# Matching the mean nearest-neighbour distance of Ge (P6_3/mmc) to a target value through the biaxial strain in the (10-10) plane

Calculations with Tersoff in LAMMPS are used to find the biaxial strain in the (10-10) plane at which Ge (P6_3/mmc) has a mean nearest-neighbour distance of 2.434 Å, to within 0.002 Å. No settings other than -2.4, -1.6, -0.8 and 0 % were considered in the runs.

At 0 %, the first run yields 2.449 Å.

It is known that stretching a crystal usually moves its atoms apart. As the current value is too high, -0.8 % is run next and gives 2.435 Å.

This result lies within the tolerance, so no further runs are made.